The strain along [100] under uniaxial stress required for FeCo2Sn3 (Cmmm) to have a maximum atomic spin moment of 1.48 μB, within a tolerance of 0.01 μB, is found through a series of PBEsol calculations in VASP 6.6.1. Runs can be carried out at -1, -0.5, 0, +0.5 and +1 %, and at no other setting.

Starting at 0 %, the calculation returns 1.43 μB.
This value is too low, and a single run does not show which direction to take, so a second run is made at +0.5 %. It gives 1.46 μB.
A linear estimate from the last two results places the target near +0.83 %. The closest setting available, +1 %, yields 1.48 μB.
This value lies within the tolerance of the target, so the search stops here.

The following table gives all runs in the order in which they were carried out.

| strain (%) | max. spin moment of an atom (μB) |
|---|---|
| 0 | 1.43 |
| 0.5 | 1.46 |
| 1 | 1.48 |